# Crystals of space group Amm2 with a desired density

Which of 10 crystals of space group Amm2 has a density of 4.95 g/cm³, within 0.20 g/cm³? We calculate the density one candidate at a time with WC in SIESTA.

The table gives the known mean atomic mass of every candidate.

| candidate | mean atomic mass (u) |
|---|---|
| KLaTi2O6 | 37 |
| KLaZr2O6 | 46 |
| Zn4AlGa7 | 65 |
| In3Ag2Au | 126 |
| Nb3Mo2CN4 | 54 |
| Ti5NiSi2B | 41 |
| In4Sb3As | 112 |
| KLaHf2O6 | 63 |
| HfPbO3 | 87 |
| CaZn3O4 | 38 |

Guided by earlier results, in which crystals of space group Amm2 with a higher mean atomic mass mostly show a higher density, the search proceeds accordingly.

First, HfPbO3 is calculated: 10.21 g/cm³. To lower the result, the next candidate has a lower mean atomic mass: CaZn3O4 at 38 u, yielding 4.64 g/cm³. The linear estimate is a mean atomic mass of about 41 u. Ti5NiSi2B, whose mean atomic mass is 41 u, comes nearest and gives 4.96 g/cm³. With this result, the crystal matching 4.95 g/cm³ is found.